Screening sulfur vacancies for a target defect formation energy

The aim is to find, among 8 sulfur vacancies, a crystal whose defect formation energy is 3.60 eV, to within 0.08 eV. Candidates are calculated one after the other using PET-MAD-S 1.6+D3(BJ) in UPET 0.3.1. For each candidate, the maximum shift of a host atom is known from earlier calculations:

| candidate | crystal structure | defect | max. shift of a host atom (Å) |
|---|---|---|---|
| W2SeS3 | P3m1 | S vacancy (site 3 of 3), cell of 23 atoms | 0.06 |
| SnSeS | P3m1 | S vacancy (site 4 of 4), cell of 35 atoms | 0.63 |
| WMo3Se2S6 | Pmm2 | S vacancy (next to 1 Mo and 2 W), cell of 23 atoms | 0.08 |
| W2Se3S | P3m1 | S vacancy, cell of 23 atoms | 0.04 |
| WMoS4 | R3m | S vacancy (site 3 of 4), cell of 23 atoms | 0.05 |
| GaS | R-3m | S vacancy, cell of 27 atoms | 0.33 |
| SiSnSe2S2 | C2 | S vacancy, +3% biaxial strain in the (001) plane, cell of 29 atoms | 0.62 |
| TiS3 | P2_1/m | S vacancy (site 3 of 3), −1% biaxial strain in the (001) plane, cell of 31 atoms | 0.93 |

As a guide, earlier results show that sulfur vacancies with a larger maximum shift of a host atom mostly have a lower defect formation energy.

The first crystal calculated is the S vacancy in GaS. Its defect formation energy is 3.51 eV. Since the result is below the target, a crystal with a smaller maximum shift of a host atom comes next. The S vacancy in W2SeS3, at 0.06 Å, gives 3.86 eV. That is too high, so the next candidate has a larger maximum shift of a host atom: the S vacancy in WMo3Se2S6, with 0.08 Å. It gives 3.65 eV. That is close enough to 3.60 eV, which makes this the crystal the search was after.